We search 13 crystals that contain boron for one with a volume per atom of 9.6 Å³ to within 0.3 Å³, computing each candidate in turn with PET-OMAD-S in UPET. The mean atomic mass of each candidate is already known and listed below.

| candidate | mean atomic mass (u) |
|---|---|
| Al2RuB6 (R-3m) | 24.43 |
| Y2FeCo3B4 (C222) | 45.37 |
| ScBN2 (P-4m2) | 20.95 |
| B6Sb5P (P31m) | 58.72 |
| Al2BAsN4 (Cm) | 24.47 |
| AgBS2 (R3m) | 45.70 |
| Y2HfB6 (R-3m) | 46.80 |
| AlInBAs3 (Imm2) | 62.90 |
| Al2B2SbN3 (Amm2) | 29.92 |
| InB5P6 (Cm) | 29.56 |
| Ga3InB2P6 (P-4m2) | 44.29 |
| Al2B4Sb2As3P (Cm) | 49.71 |
| Ga3InB2N6 (P3m1) | 35.80 |

For crystals that contain boron, a larger volume per atom has mostly been found together with a higher mean atomic mass, and the selection relies on this.

For Al2RuB6, the first candidate, the volume per atom comes out as 8.4 Å³. To raise the result, the search moves to a higher mean atomic mass with InB5P6 (29.56 u), which gives 13.4 Å³. Drawing a straight line through the last two results suggests a mean atomic mass near 25.66 u. The nearest remaining candidate is Al2BAsN4 (24.47 u), giving 9.4 Å³. After three runs, this crystal is identified as the one sought.